The task is to find the biaxial strain in the (10-10) plane that brings the volume per atom of GaAlSb2 (P3m1) to 28.465 Å³, within 0.030 Å³, with PBEsol calculations in the unnamed code. No settings other than -1.5, -1, -0.5 and 0 % were accessible to the calculations.

A first calculation at 0 % gives 28.846 Å³. The value so far is too high. Since stretching a crystal usually gives it more volume, the next setting is -0.5 %, which gives 28.652 Å³. A linear estimate from the last two runs puts the target near -0.98 %. The closest setting available is -1 %, which gives 28.460 Å³. The result meets the target of 28.465 Å³ within the tolerance, so the search stops here.